## Selecting from crystals of space group Pmma by shear modulus

The question is which of 9 crystals of space group Pmma reaches a shear modulus of 69 GPa, with a tolerance of 5 GPa. Candidates are calculated individually with PET-OMat-S in UPET.

The mean nearest-neighbour distance of each candidate is known from earlier calculations and is listed below.

```
candidate  mean nearest-neighbour distance (Å)
RhIrW2                                   2.728
Fe3Co                                    2.459
TaNbN2                                   2.219
ThErAu2                                  3.028
ZrNbCu2                                  2.618
FeRuSi4                                  2.356
LuInCo2                                  2.547
MnFe2Ni3                                 2.514
CoNiP2                                   2.295
```

The candidates are crystals of space group Pmma. For such crystals of space group Pmma, earlier results link a larger mean nearest-neighbour distance with a lower shear modulus in most cases. The choice relies on this link.

The first calculation, for ZrNbCu2, yields a shear modulus of 26 GPa. To bring the value up, Fe3Co is calculated next, with a smaller mean nearest-neighbour distance of 2.459 Å. It yields 89 GPa. Joining the two most recent results by a straight line indicates a mean nearest-neighbour distance of about 2.509 Å. Among those left, MnFe2Ni3 (2.514 Å) lies nearest and gives 71 GPa. The result matches the target of 69 GPa within the tolerance, so this crystal is the one sought.